The aim is to find the biaxial strain in the (10-10) plane at which Ti (hcp) has a strain normal to the plane of -1.5 %, to within 0.2 %. The runs use HISS in the unnamed plane-wave code. Keep in mind that runs are restricted to -2.4, -1.2, +1.2 and +2.4 %.

Run one is at -2.4 % and yields 1.9 %.
We are too high at the moment. Since a crystal that is stretched in a plane usually gets thinner across it, -1.2 % is the sensible next step. It comes out at 1.1 %.
Going by a straight line through the last two results, the target should be near +2.7 %. At +2.4 %, the nearest setting, we get -1.5 %.
That matches -1.5 % within the tolerance, so no more runs are needed.